We looked for the strain along [100] under uniaxial stress at which GaInN2 (P-4m2) has a density of 6.38 g/cm³, to within 0.01 g/cm³, using PBE in VASP. Runs were only possible at -2, -1, 0, +1 and +2 %.

At +1 %, the first calculation gave 6.36 g/cm³. Because stretching a crystal usually lowers its density and the last result was too low, the next setting followed directly: -1 %. Its run gave 6.42 g/cm³. Drawing a straight line through the last two results put the target near +0.3 %. The closest setting we could use was 0 %. It gave 6.39 g/cm³. The value was within the tolerance, so we stopped after three runs.